Which of 11 crystals of space group Imm2 has a minimum direct gap of 1.123 eV, to within 0.100 eV? We calculate the minimum direct gap with PBE in VASP 6.6.1, one candidate at a time.

For reference, the table below lists the volume per atom of every candidate, taken from earlier calculations.

| candidate | volume per atom (Å³) |
|---|---|
| ZrTiPb2O6 | 13.9 |
| BaSrHf2O6 | 14.4 |
| Si5Sn | 22.6 |
| Zn3Cd4Se7 | 27.0 |
| Zn3Cd4S7 | 23.4 |
| Sc3AlInN5 | 11.3 |
| LaAl2BiO6 | 11.2 |
| ZrAl2PbO6 | 10.9 |
| Zn3Cd4Te7 | 33.2 |
| Be4CdTe4S | 23.2 |
| BeCd2Se2S | 23.7 |

Among crystals of space group Imm2, a larger volume per atom has mostly gone together with a smaller minimum direct gap in earlier results, and we use this to choose. Our first choice is LaAl2BiO6. Its minimum direct gap is 3.304 eV. That is too high, so next we take a crystal with a larger volume per atom: BeCd2Se2S, whose volume per atom is 23.7 Å³. It gives 1.070 eV. For BeCd2Se2S we obtain 1.070 eV, close enough to 1.123 eV, and the search ends after two runs.